Using rVV10 in Quantum ESPRESSO, the band gap is calculated candidate by candidate until one of the 14 crystals that contain magnesium comes within 0.10 eV of 2.57 eV. All structures were first relaxed with PBEsol, and these relaxed structures were used here. The mean atomic mass is already known for every candidate and is listed below.

| candidate | mean atomic mass (u) |
|---|---|
| MgC2 (I4/mmm) | 16.1 |
| Mg2CdC3N6 (C2/m) | 23.4 |
| MgZnPI (Pm) | 61.9 |
| Mg3ReH7 (P6_3/mmc) | 24.2 |
| MgCN2 (R-3m) | 16.1 |
| MgSe (wurtzite) | 51.6 |
| MgS (zinc blende) | 28.2 |
| Mg2As2O7 (C2/m) | 28.2 |
| MgZn2CdSe4 (P3m1) | 72.9 |
| MgS (wurtzite) | 28.2 |
| MgCd2C3N6 (C2/m) | 30.8 |
| Mg2PI (R3m) | 51.6 |
| MgS (rock salt) | 28.2 |
| Mg3Zn6Cd3Se8S4 (Cm) | 65.1 |

Earlier results for crystals that contain magnesium show that those with a higher mean atomic mass mostly have a smaller band gap. This guides the choice of candidates. The first candidate is MgS (wurtzite), and its band gap comes out as 3.32 eV. That is too high, so a crystal with a higher mean atomic mass comes next: MgSe, with 51.6 u. It gives 2.48 eV. The search ends here, since this crystal meets the target of 2.57 eV.